The aim was to find, among 12 crystals of three elements, one whose longitudinal speed of sound is 6.368 km/s to within 0.100 km/s. I used SevenNet-0 in SevenNet 0.13.0 and calculated one candidate at a time. The following table shows, for every candidate, the volume per atom known from earlier calculations.

```
candidate         structure  volume per atom (Å³)
Lu3InS4               Pm-3m                20.472
MnCo2Sn3               Imma                18.000
Fe2CoNi                R-3m                11.294
YAlN2                  P3m1                14.645
CoCuMo2              P4/mmm                13.132
Ni2PdPt              I4/mmm                13.347
TiMoN2                 R-3m                 9.598
CeGeO4               I4_1/a                12.425
LaSbO4               Cmc2_1                14.061
NdCuO3     cubic perovskite                11.272
ThRb2F6               P-62m                18.101
Cr5Ni4Pt             P4/mmm                11.843
```

I relied on a trend seen in earlier results for crystals of three elements: where the volume per atom is larger, the longitudinal speed of sound mostly falls.

A first run for Ni2PdPt gives 4.699 km/s. The result lies below the target, so the next candidate was NdCuO3, with a smaller volume per atom of 11.272 Å³. Its result is 6.304 km/s. I therefore take this crystal as the answer to the search, after two runs in total.